To identify the biaxial strain in the (001) plane giving a mean nearest-neighbour distance of 2.5663 Å (tolerance 0.0007 Å) for Al5Sb3As2 (I-4m2), we performed PBEsol calculations in VASP at several settings. Runs are available at 0, +0.5, +1 and +1.5 % and at no other settings.

The initial setting of 0 % results in 2.5623 Å.

Given that stretching a crystal usually moves its atoms apart, and that the value found so far is too low, the search continues at +0.5 %. The result there is 2.5667 Å.

This lies within the tolerance, and the search ends here.

An interpolation of the results places the exact target of 2.5663 Å at about +0.455 %.